### On the dependence of the mean nearest-neighbour distance of AlInAs2 (P3m1) on biaxial strain in the (11-20) plane

The aim is to find, by calculation with PET-OMAD-S in UPET, the biaxial strain in the (11-20) plane for which the mean nearest-neighbour distance of AlInAs2 (P3m1) equals 2.477 Å within 0.002 Å. Calculations are available at -3, -2, -1 and 0 % and at no other settings.

The search opens with a run at 0 %, which gives 2.505 Å. The value so far is too high. Since stretching a crystal usually moves its atoms apart, the next setting is -2 %, which gives 2.478 Å. Here the result agrees with the target of 2.477 Å to within the tolerance, and the search closes after two runs.